The question here is at which share of As replaced by P the band gap of GaAlAs2 (Cm) reaches 1.46 eV, within 0.02 eV. We answer it with PBEsol calculations in Quantum ESPRESSO. We can run the calculation at 0, 33.3, 66.7, 83.3 and 100 %, and at no other setting.

At 83.3 %, the first calculation gives 1.33 eV.

The value is below the target. With only one point we cannot tell the direction, so we try 100 % next and get 1.45 eV.

The result lies within the tolerance, which completes the search after two runs.